Target: an ionisation energy of 6.46 eV within 0.10 eV, among 11 films that contain magnesium. Each candidate is calculated in turn with PBE in SIESTA. Structures were relaxed beforehand with PBEsol. From previous calculations, the candidates have the following band gaps:

```
candidate          crystal structure                    film  band gap (eV)
NaMgF3(100)                     Pnma                   8.2 Å           5.92
Mg2SiSnN4(100)                   I-4                   4.7 Å           0.90
Mg2As2O7(110)                   C2/m                   5.1 Å           3.32
MgZn2CdS4(11-20)                P3m1                   3.9 Å           3.27
MgCd3Te2S2(11-20)                R3m                   4.3 Å           2.53
MgGeO3(100)                        –  11 Å, O at the surface           1.91
Mg2ZnO3(10-10)                 P-3m1                   5.2 Å           1.42
MgHg2Te2S(100)                  Imm2                   4.5 Å           1.44
MgHgO2(11-20)                   P3m1                   5.1 Å           1.58
Mg4ZnO5(100)                    C2/m                  17.2 Å           0.21
Sr2MgB2S6(100)                  C2/m                  14.5 Å           1.47
```

Earlier results for films that contain magnesium show that a larger band gap mostly goes with a higher ionisation energy. This guides the choice of candidates.

1. For Mg4ZnO5(100), the first candidate, ionisation energy is 3.97 eV.
2. Since the result falls short, the next pick has a larger band gap: MgZn2CdS4(11-20) at 3.27 eV, yielding 6.41 eV.

Match found after two runs: this crystal meets 6.46 eV within tolerance.